# Setting the mean nearest-neighbour distance of LaTaPb2O6 (C2/m) by varying the biaxial strain in the (001) plane

We search for the biaxial strain in the (001) plane that sets the mean nearest-neighbour distance of LaTaPb2O6 (C2/m) to 2.1108 Å within 0.0020 Å. Each run uses PBEsol in VASP. Calculations are available only at -2.4, -1.2, 0, +1.2 and +2.4 %.

We begin with 0 %, which gives 2.1279 Å.
The current result is too high. It is known that stretching a crystal usually moves its atoms apart. This points to −2.4 %, which yields 2.1113 Å.
The target, 2.1108 Å, is thus met within the tolerance. In total the search took two runs.